Finding a given band gap within crystals that contain gallium

Which of 12 crystals that contain gallium has a band gap of 0.46 eV, within 0.10 eV? The band gap is calculated with RPBE in PySCF 2.15.1, one candidate at a time. Structures come from a prior relaxation with PBE. Known mean atomic masses of the candidates:

<table>
<tr><th>candidate</th><th>structure</th><th>mean atomic mass (u)</th></tr>
<tr><td>GaSb</td><td>zinc blende</td><td>95.74</td></tr>
<tr><td>Sc2Al3GaN6</td><td>C2/m</td><td>27.05</td></tr>
<tr><td>GaN</td><td>rock salt</td><td>41.87</td></tr>
<tr><td>Al3Ga2InN6</td><td>P3m1</td><td>34.94</td></tr>
<tr><td>YScGaN3</td><td>P3m1</td><td>40.93</td></tr>
<tr><td>ScAlGa2O6</td><td>R3</td><td>30.74</td></tr>
<tr><td>GaIn3N4</td><td>P3m1</td><td>58.78</td></tr>
<tr><td>Al6GaInB4As12</td><td>P1</td><td>53.70</td></tr>
<tr><td>GaP</td><td>wurtzite</td><td>50.35</td></tr>
<tr><td>GaAlN2</td><td>R-3m</td><td>31.18</td></tr>
<tr><td>Al3GaB2As6</td><td>Cm</td><td>51.82</td></tr>
<tr><td>ScAl3Ga2N6</td><td>P3m1</td><td>29.12</td></tr>
</table>

Within crystals that contain gallium, earlier results indicate that the band gap is mostly smaller where the mean atomic mass is higher. This guides which candidate comes next.

First calculated is ScAlGa2O6: 3.78 eV. Since the result lies above the target, GaSb comes next, with a higher mean atomic mass of 95.74 u. Its value is 0.00 eV. The value falls short of the target, which points to a lower mean atomic mass. GaIn3N4, with 58.78 u, gives 0.00 eV. Too low, so the search moves to a lower mean atomic mass and takes Al3GaB2As6 (51.82 u), which yields 0.66 eV. The last two results, joined by a straight line, place the target at a mean atomic mass of about 53.93 u. Al6GaInB4As12, at 53.70 u, is nearest and gives 0.50 eV. This crystal is the one sought, and the search ends.